At which biaxial strain in the (0001) plane does the Fermi velocity of NbMoN2 (P-3m1) reach 5.80 ×10⁵ m/s, within 0.04 ×10⁵ m/s? We answer this with r2SCAN+rVV10 calculations in VASP 6.6.1. Before these calculations, we relax all crystal structures with r2SCAN. We can run calculations only at -2, -1, 0, +1 and +2 %.

We start at 0 % and obtain 6.05 ×10⁵ m/s.

The value lies above the target. A single run gives no direction, so we try +1 % next and obtain 5.89 ×10⁵ m/s.

A straight line through the last two runs reaches the target at about +1.6 %. The nearest available setting is +2 %, which gives 5.69 ×10⁵ m/s.

The target of 5.80 ×10⁵ m/s lies between the results for +1 % and +2 %, which are neighbouring settings, but neither result falls within the tolerance. The closest is +1 %, with 5.89 ×10⁵ m/s. A straight line between the two results reaches the target at about +1.5 %.